Searching crystals of space group P1 for a set band gap

We searched 15 crystals of space group P1 for a band gap of 0.8 eV within 0.1 eV, running PBE in CP2K on one candidate at a time. The structures had been relaxed beforehand with r2SCAN. The known mean atomic mass of all candidates is given below.

\begin{tabular}{lr}
\hline
candidate & mean atomic mass (u) \\
\hline
La9Pd4Pt2 & 138 \\
Zn2CdSe2S & 72 \\
AlGaIn2S6 & 52 \\
La9Pd5Pt & 132 \\
TaNbS5 & 62 \\
Zr3HfS8 & 59 \\
TaNb5O15 & 42 \\
Zr3HfSe8 & 90 \\
SiGeSn2O8 & 39 \\
SiGeSnO6 & 35 \\
TaNbO5 & 51 \\
La9Pd2Pt4 & 150 \\
Si22SnC & 31 \\
Ta5NbO15 & 59 \\
Zr3HfO8 & 48 \\
\hline
\end{tabular}

In earlier results for crystals of space group P1, the band gap was mostly smaller when the mean atomic mass was higher. The candidates were chosen with this in mind.

We started with AlGaIn2S6, which gave 1.5 eV.

Too high: the next choice was TaNbS5, whose mean atomic mass was higher at 62 u. The result was 0.4 eV.

Since the result was too low, we chose Zr3HfS8, with a lower mean atomic mass of 59 u. It gave 0.8 eV.

This was the crystal being looked for, and the search ended there.